### Matching a target minimum direct gap among crystals that contain titanium

Which of 12 crystals that contain titanium has a minimum direct gap of 1.83 eV, within 0.07 eV? The minimum direct gap is calculated for one candidate at a time with optB88-vdW in CP2K 2026.2.

The mean nearest-neighbour distance of each candidate is known from earlier calculations. The table lists it.

```
candidate	mean nearest-neighbour distance (Å)
PbTiO3 (P4mm)	2.009
BaTiSe3 (P3m1)	2.740
TiO2 (I4_1/amd)	1.945
Ti2BrN2Cl (Pmm2)	2.185
TiO2 (fluorite)	2.090
TiO2 (P4_2/nmc)	1.898
HfTiCl8 (P2)	2.315
HfTiO4 (R-3m)	2.105
BaTiS3 (P3m1)	2.604
Ba2TiPbO6 (Fm-3m)	2.204
ZrTi3O8 (C222)	1.954
TiCl4 (C2/c)	2.266
```

In crystals that contain titanium, mean nearest-neighbour distance and minimum direct gap mostly move in opposite directions, according to earlier results. So a larger mean nearest-neighbour distance points to a smaller minimum direct gap. This guides the choice. First comes TiO2 (P4_2/nmc), with a minimum direct gap of 2.47 eV. The result lies above the target. Next is HfTiO4, with a larger mean nearest-neighbour distance of 2.105 Å. It gives 1.84 eV. This is the crystal that was sought. The search ends.